**Selection of a crystal of prescribed band gap from crystals that contain phosphorus**

Which of 15 crystals that contain phosphorus has a band gap of 2.918 eV (tolerance 0.100 eV)? Candidates are evaluated sequentially with HSEsol in VASP. Input structures were relaxed with r2SCAN in a separate step. Known values of mean atomic mass for all candidates are as follows.

```
candidate   structure  mean atomic mass (u)
AlInP2          P-4m2                  50.9
Cu3PSe4        Pmn2_1                  67.2
Y3ScP4          Pm-3m                  54.4
Al3In2P5          R3m                  46.5
Ga3AsPN          P3m1                  54.8
FeP2             Pnnm                  39.3
In2AsP           P3m1                  83.9
BaFe2P2O8         P-1                  33.8
ScPO4            Cmmm                  23.3
AsP               R3m                  52.9
In6As5P            Pm                  91.2
AlIn3PN3         P3m1                  55.6
Ga2AsP           P3m1                  61.3
In5SbAs2P2        R3m                  90.8
In2SbP           P3m1                  95.6
```

Among crystals that contain phosphorus, previous calculations indicate that those with a higher mean atomic mass mostly have a smaller band gap, which is used to select the next candidate.

The first candidate, Ga3AsPN, gives a band gap of 0.000 eV.

The last value lies below the target. Moving to a lower mean atomic mass, ScPO4 (23.3 u) is calculated, and 2.922 eV is obtained.

This crystal meets the criterion. The search ends after two runs.